**Finding a crystal with a given defect formation energy among point defects in crystals that contain lithium**

This record follows a search through 14 point defects in crystals that contain lithium for a defect formation energy of 2.86 eV, within 0.20 eV. Each candidate is calculated in turn with MACE-MPA-0, using MACE 0.3.16.

Earlier calculations provide the outward shift of the neighbours for all candidates. They are collected here.

| candidate | crystal structure | defect | mean outward shift of neighbours (Å) |
|---|---|---|---|
| Li3PSe2S2 | P-42_1m | S vacancy, cell of 31 atoms | -0.44 |
| KLi4NbO5 | P-1 | O vacancy (site 4 of 5), cell of 43 atoms | 0.38 |
| LiMgBi | half-Heusler | Bi vacancy, cell of 23 atoms | -0.13 |
| SrLi4 | P6_3/mmc | Sr vacancy, cell of 29 atoms | 0.00 |
| Li3BiO4 | P2/c | O vacancy (5-fold site), cell of 31 atoms | 0.13 |
| Li2Mg4NiPt | R-3m | Pt-on-Mg antisite (next to 4 Li, 1 Ni and 3 Pt), cell of 32 atoms | -0.06 |
| Li2CdGe | Heusler | Ge vacancy, cell of 31 atoms | -0.01 |
| LiAg3O2 | Ibam | O vacancy, cell of 23 atoms | 0.00 |
| CaLiP | P-62m | P vacancy (next to 3 Ca and 6 Li), cell of 26 atoms | 0.10 |
| LiTa2AgO6 | R3 | Ta vacancy (site 1 of 2), cell of 39 atoms | 0.18 |
| Li2Ga2SiGe | P-4m2 | Ga-on-Si antisite, cell of 24 atoms | 0.03 |
| Li2MgZnAg4 | R-3m | Mg-on-Li antisite, cell of 32 atoms | 0.03 |
| LiAlS2 | P3m1 | Al vacancy, cell of 35 atoms | 0.15 |
| LiLaSnP2 | Pmmm | Sn vacancy, cell of 29 atoms | -0.21 |

The choice is guided by what earlier results show for point defects in crystals that contain lithium: where the outward shift of the neighbours is larger, the defect formation energy is mostly higher as well.

1. The first candidate is the S vacancy in Li3PSe2S2, whose defect formation energy comes out at 1.13 eV.
2. The value lies below the target. The next candidate, the Sn vacancy in LiLaSnP2, has a larger outward shift of the neighbours of -0.21 Å and yields -0.39 eV.
3. With the Sn vacancy in LiLaSnP2 the value moved the wrong way, despite its outward shift of the neighbours. Other factors matter too, and the search goes on. Since the value falls short of the target, the Ge vacancy in Li2CdGe was taken next because of its larger outward shift of the neighbours of -0.01 Å. The result is 0.87 eV.
4. A linear estimate from the last two results points to an outward shift of the neighbours of about 0.31 Å. The closest candidate left is the O vacancy in KLi4NbO5, at 0.38 Å. It gives 5.47 eV.
5. A straight line through the last two results puts the target at an outward shift of the neighbours of about 0.16 Å. Of the remaining candidates, the Al vacancy in LiAlS2 comes nearest (0.15 Å), and it gives 2.77 eV.

So this is the crystal that was looked for, and no further candidates need to be checked.